# Maximum zone-centre phonon frequency without LO shift of crystals that contain vanadium and selection of a candidate

For 11 crystals that contain vanadium, the task is to find one whose maximum zone-centre phonon frequency without LO shift equals 232.24 cm⁻¹ within 20.00 cm⁻¹, by calculating the maximum zone-centre phonon frequency without LO shift of single candidates in Quantum ESPRESSO 7.5 with PBEsol.

The mean nearest-neighbour distance of each candidate is known from earlier calculations and is listed below.

| candidate | mean nearest-neighbour distance (Å) |
|---|---|
| VGaFe2 (Heusler) | 2.443 |
| TiVAs (P4/nmm) | 2.535 |
| V2RuW (Heusler) | 2.604 |
| V2SiS2N2 (P-6m2) | 2.061 |
| VWSi4 (P4/mmm) | 2.539 |
| VPd2 (Immm) | 2.663 |
| VSe (WC type) | 2.483 |
| VC (rock salt) | 2.058 |
| Ti2VCN2 (I4/mmm) | 2.069 |
| VMoSi (half-Heusler) | 2.518 |
| TaVN2 (P-6m2) | 2.112 |

The choice of candidates is guided by earlier results for crystals that contain vanadium, in which a larger mean nearest-neighbour distance mostly goes with a lower maximum zone-centre phonon frequency without LO shift.

Starting with VSe, a value of 312.68 cm⁻¹ was obtained. Since the value was above the target, TiVAs was tried next, with a larger mean nearest-neighbour distance of 2.535 Å. The result was 319.00 cm⁻¹. The value obtained for TiVAs runs counter to the rule of thumb, indicating that the mean nearest-neighbour distance is not all that matters. The search is therefore continued. As the last result is too high, V2RuW, with a larger mean nearest-neighbour distance (2.604 Å), was calculated next and gave 268.81 cm⁻¹. A linear estimate from the last two points places the target near a mean nearest-neighbour distance of 2.654 Å. The closest remaining candidate is VPd2, at 2.663 Å, which yielded 232.27 cm⁻¹. With this result inside the tolerance, the search among the crystals was concluded after four runs.